9 crystals that contain oxygen. Looking for a density of 7.195 g/cm³ (within 0.100 g/cm³). One calculation per candidate, PBEsol in the unnamed code.

Mean atomic mass is already known for every candidate. Listed below.

| candidate | mean atomic mass (u) |
|---|---|
| SrNb2PbO6 (Fm-3m) | 58 |
| PdO (P4_2/mmc) | 61 |
| HfSiSn2O8 (Cmmm) | 48 |
| Ti2SnO6 (C222) | 34 |
| Gd2BiO2 (I4/mmm) | 111 |
| HfTi2N2O (I4mm) | 53 |
| ZnIn2SnO6 (R3) | 51 |
| LuScSi2O7 (C2) | 35 |
| NbBiO4 (Cmmm) | 61 |

We pick using a trend seen before in crystals that contain oxygen. Those with a higher mean atomic mass mostly have a higher density. The trend is not assumed beyond crystals that contain oxygen.

Started with Gd2BiO2. Got 9.127 g/cm³. Over target, so lower mean atomic mass next. Candidate PdO, mean atomic mass 61 u. Result: 8.270 g/cm³. Too high. Next comes HfSiSn2O8, whose mean atomic mass is lower at 48 u. Its result is 7.141 g/cm³. HfSiSn2O8 meets the target with 7.141 g/cm³. Done after three runs.